**Searching crystals that contain hafnium for a target formation energy**

The question is which of 13 crystals that contain hafnium has a formation energy of -1.45 eV/atom within 0.10 eV/atom. To answer it, we calculate the formation energy with PBE in VASP, taking the candidates one by one. For each candidate the mean atomic mass is already known, as the following table shows.

| candidate | structure | mean atomic mass (u) |
|---|---|---|
| HfSn3O8 | P2/m | 55 |
| HfTiN2 | R3m | 64 |
| SrLiLaHf3O9 | P3m1 | 61 |
| HfTa | Cmmm | 180 |
| SrHfRu2Si2 | P4mm | 87 |
| HfW5N6 | C2/m | 98 |
| HfCd8Co4 | I4/mmm | 101 |
| Hf3TiS8 | Pmm2 | 70 |
| Sr2HfTiO6 | C2/m | 50 |
| Hf3Co2Sn4 | Cm | 125 |
| HfTaC2 | Pm | 96 |
| ZrHfSiSnO8 | Pmm2 | 45 |
| Zr2HfNb2O10 | R-3m | 47 |

Since earlier results for crystals that contain hafnium mostly pair a higher mean atomic mass with a higher formation energy, we can use the mean atomic mass to steer the search among these candidates.

Beginning with SrHfRu2Si2, we find a formation energy of -0.53 eV/atom.

Since the result is too high, SrLiLaHf3O9 comes next. Its mean atomic mass of 61 u is lower. The calculation gives -3.28 eV/atom.

The straight line through the two most recent results reaches the target at a mean atomic mass of about 78 u. Choosing the nearest remaining crystal, Hf3TiS8 with 70 u, we find -1.40 eV/atom.

This crystal thus meets the target of -1.45 eV/atom within the tolerance, and the search is complete after three runs.